Density of Si2Bi2O (I4/mmm) as a function of pressure

The aim is to find the pressure for which Si2Bi2O (I4/mmm) has a density of 5.56 g/cm³, with a tolerance of 0.02 g/cm³. Each run is a calculation with PET-MAD-S 1.6 in UPET. Calculations are available only at the following settings: 0, 1, 2 and 3 GPa.

A first calculation at 3 GPa yields 5.65 g/cm³. Given that the value is too high and that pressure raises the density, the appropriate next setting is 2 GPa. It yields 5.55 g/cm³. Since this is within the tolerance, the search is complete.